We seek the biaxial strain in the (001) plane for which the strain normal to the plane of PtSnS4 (P2/m) equals 0.94 % within 0.08 %. The calculations are done with PBE+D3(BJ) using VASP 6.6.1. Runs were possible only at the settings -2, -1, +1 and +2 %.

We begin at +2 %. The result is -0.78 %. The result so far is too low. It is known that a crystal that is stretched in a plane usually gets thinner across it. The next run therefore uses +1 %. It gives -0.41 %. A linear estimate from the last two points puts the target near -2.6 %. We run at -2 %, the closest setting available. The result is 0.91 %. This is close enough to the target value of 0.94 %. The search therefore ends.